The aim was to find the share of P replaced by C that brings the lattice parameter b of WP2 (Cmc2_1) to 11.160 Å, within a tolerance of 0.010 Å, on the basis of PET-OMat-S calculations carried out in UPET 0.3.1. Runs can be carried out only at 0, 4.17, 6.25 and 12.5 %, with no intermediate settings.

The first run, at 12.5 %, gives 11.017 Å. With the first run placed at one end of the range of settings and its result too low, all remaining candidates lie on a single side. Among them, 6.25 % comes next, and it gives 11.118 Å.

From a straight line through the last two points, the target should lie at roughly 3.7 %. The run at 4.17 %, the nearest setting available, yields 11.155 Å. With this result inside the tolerance, the search stops, having taken three runs in total.